# Finding the pressure that gives HfPbO3 (cubic perovskite) a chosen mean nearest-neighbour distance

Which pressure gives HfPbO3 (cubic perovskite) a mean nearest-neighbour distance of 2.180 Å? A result within 0.003 Å counts as a hit. Runs are made with PBEsol in GPAW 26.7.0. Settings in between cannot be run. The allowed settings are 0, 4, 8 and 16 GPa.

We start at 4 GPa. The result is 2.217 Å. The result so far is too high. We know that pressure usually brings the atoms closer together. So the next run uses 8 GPa. It gives 2.203 Å.

Draw a straight line through the last two results. It meets the target near 14.6 GPa. The closest setting we can use is 16 GPa, which gives 2.178 Å. The tolerance is met. The search took three runs in total.

All runs just described are gathered in the table below. Read it from top to bottom to follow the order of the work.

```
pressure (GPa)  mean nearest-neighbour distance (Å)
4                                             2.217
8                                             2.203
16                                            2.178
```